The target is a mean nearest-neighbour distance of 1.9112 Å for TiVO4 (Cmmm), within 0.0010 Å. The setting to vary is biaxial strain in the (100) plane. Each run uses PBEsol in Quantum ESPRESSO. The settings at which a calculation may be performed are restricted to -0.8, 0, +0.8 and +1.6 %.

The search begins at 0 %. There the value is 1.9189 Å. So far the result was too high. It is known that stretching a crystal usually moves its atoms apart. That pointed to −0.8 % as the next setting. The run gave 1.9109 Å. The target is met within the tolerance. That ends the search after two runs. The runs can be interpolated. They place the exact value of 1.9112 Å near −0.770 %.